## Finding a crystal with a set maximum atomic spin moment among crystals that contain yttrium

This search asks which of 12 crystals that contain yttrium has a maximum atomic spin moment of 2.972 μB, within 0.300 μB. We calculate the maximum atomic spin moment with PBEsol in VASP, one candidate at a time. From earlier calculations, the volume per atom of every candidate is known:

| candidate | structure | volume per atom (Å³) |
|---|---|---|
| GdYTe2 | P-6m2 | 28.76 |
| GdYPt2Sn2 | R3m | 23.78 |
| Y2Mn2Se7 | Fd-3m | 22.62 |
| LaYFe2O6 | I-42m | 10.78 |
| YVO3 | P6_3/mmc | 12.23 |
| YFeS3 | cubic perovskite | 17.73 |
| KYIrO4 | I4mm | 12.96 |
| YMnSi | P4/nmm | 17.71 |
| Ba2YRuO6 | Fm-3m | 14.37 |
| ErY3Ni4Sb4 | P-43m | 20.54 |
| Y2Ti2S3O3 | P-4m2 | 16.58 |
| KYCrO3 | Imm2 | 13.20 |

Among crystals that contain yttrium, a larger volume per atom mostly goes with a larger maximum atomic spin moment, according to earlier results. The search uses this to pick candidates. The first candidate is ErY3Ni4Sb4, with a maximum atomic spin moment of 2.626 μB. The result falls short of the target. We pick Y2Mn2Se7, with a larger volume per atom of 22.62 Å³, and obtain 3.079 μB. With this result inside the tolerance, the search is complete.